In this example we search for a value of the biaxial strain in the (100) plane. At that value, the mean nearest-neighbour distance of AlGa2InO6 (Cm) should be 1.8749 Å, give or take 0.0004 Å. We use SevenNet-l3i5 in SevenNet for every run. Keep in mind that only a few settings are available. They are 0, +0.5, +1 and +1.5 %.

Our starting point is 0 %. There the calculation gives 1.8712 Å. The current value is too low. Here the physics helps, since stretching a crystal usually moves its atoms apart. The next setting is therefore +1 %. It gives 1.8774 Å. A straight line through the two latest points crosses the target at roughly +0.60 %. So we go to +0.5 %, the nearest setting. This gives 1.8748 Å. That is what we wanted. The target of 1.8749 Å is reached within the tolerance, and the search ends after three runs.